Which of 14 crystals that contain copper had a maximum zone-centre phonon frequency without LO shift of 184.3 cm⁻¹, within 20.0 cm⁻¹? The maximum zone-centre phonon frequency without LO shift was calculated for one candidate at a time with SevenNet-l3i5 in SevenNet 0.13.0.

The table below shows the volume per atom for every candidate, taken from earlier calculations.

```
candidate          volume per atom (Å³)
CuScO2 (R3m)                      12.97
ScZr2CuO6 (I-42m)                 12.80
LiCuBr2 (P4/mmm)                  19.91
Ni3Cu3Sn2 (R-3m)                  13.70
AlGaCu2O4 (P-3m1)                 10.77
CoCu3Sn4 (P-3m1)                  18.58
CuPd2Sn (P4/mmm)                  15.87
Al4CuIr (P4/mmm)                  17.02
Al3CoCu2 (Fmm2)                   13.44
MgAl4CuO8 (F-43m)                  9.76
CoCu (R-3m)                       11.47
Cu2Ir2W3Mo (Pm)                   14.69
Al2CuIr (Cmmm)                    16.35
YCu4Au (F-43m)                    15.12
```

For crystals that contain copper, earlier results suggested that a larger volume per atom usually meant a lower maximum zone-centre phonon frequency without LO shift, so the search followed that lead.

1. The first candidate was CoCu, with a maximum zone-centre phonon frequency without LO shift of 294.8 cm⁻¹.
2. Since the value was above the target, CuScO2 was tried next, with a larger volume per atom of 12.97 Å³. The result was 561.2 cm⁻¹.
3. CuScO2 went against the rule of thumb and moved the result away from the target. Other factors besides the volume per atom were at work, and the search continued. With the result too high, the next pick was CoCu3Sn4, whose volume per atom was larger at 18.58 Å³. It gave 234.5 cm⁻¹.
4. According to a linear estimate, the target corresponded to a volume per atom of about 19.44 Å³. The best match left was LiCuBr2, at 19.91 Å³, giving 192.8 cm⁻¹.

The search stopped at LiCuBr2, whose value of 192.8 cm⁻¹ met the target. It had taken four runs.